Question: which of 9 crystals of space group C222 that contain phosphorus reaches a minimum direct gap of 1.120 eV, within 0.060 eV? Candidates are taken one by one and calculated with r2SCAN in VASP.

The table below collects the mean nearest-neighbour distance for every candidate, as found in earlier calculations.

| candidate | mean nearest-neighbour distance (Å) |
|---|---|
| Ga4Cu2AsPSe4 | 2.388 |
| Ga6AsP5 | 2.367 |
| Al6AsP5 | 2.377 |
| Ga6SbAsP4 | 2.403 |
| Al5InP6 | 2.384 |
| In6AsP5 | 2.564 |
| Sc4Cu2AsPSe4 | 2.511 |
| In6SbAsP4 | 2.597 |
| Al4Cu2AsPSe4 | 2.396 |

In previous results for crystals of space group C222 that contain phosphorus, the minimum direct gap is mostly smaller when the mean nearest-neighbour distance is larger. That trend guides which candidate to try. For Sc4Cu2AsPSe4, the first candidate, the result is 0.711 eV. That is below the target, so the next candidate has a smaller mean nearest-neighbour distance: Al4Cu2AsPSe4, at 2.396 Å. It gives 1.234 eV. Through the last two results a straight line suggests a mean nearest-neighbour distance near 2.421 Å. Ga6SbAsP4, at 2.403 Å, is the nearest of the remaining candidates and gives 1.145 eV. So this crystal meets the target 1.120 eV, and no further candidates need to be checked.